Which of these 10 crystals of space group C2/m has a mean nearest-neighbour distance of 2.4358 Å, to within 0.0200 Å? We find out by calculating candidates one after another with MACE-MPA-0 in MACE.

For reference, the known values of mean atomic mass are:

| candidate | mean atomic mass (u) |
|---|---|
| GeSnSb4Te8 | 121.37 |
| WMoN2 | 76.95 |
| Ti4CN | 36.25 |
| Y2O3 | 45.16 |
| Si5C | 25.41 |
| Li3GaIn2O6 | 34.68 |
| Y2Sc5N7 | 35.76 |
| Ti2Ta4N3 | 95.73 |
| HfTiO4 | 48.39 |
| MgZnGeO4 | 32.33 |

Earlier work on crystals of space group C2/m gives a useful rule of thumb: higher mean atomic mass, mostly larger mean nearest-neighbour distance. That is what steers the next pick. We start with HfTiO4. Its mean nearest-neighbour distance is 1.9459 Å. That is too low, so we move to a crystal with a higher mean atomic mass: Ti2Ta4N3, at 95.73 u. It gives 2.1299 Å. Below target, so on to GeSnSb4Te8, where the mean atomic mass is higher (121.37 u). It gives 3.0115 Å. No hit this time. With a target of 2.4358 Å and the rule we searched by, the mean atomic mass we need lies between 95.73 u and 121.37 u, and none of the untried candidates falls inside it. This is after three runs. The closest value on record is Ti2Ta4N3's, 2.1299 Å.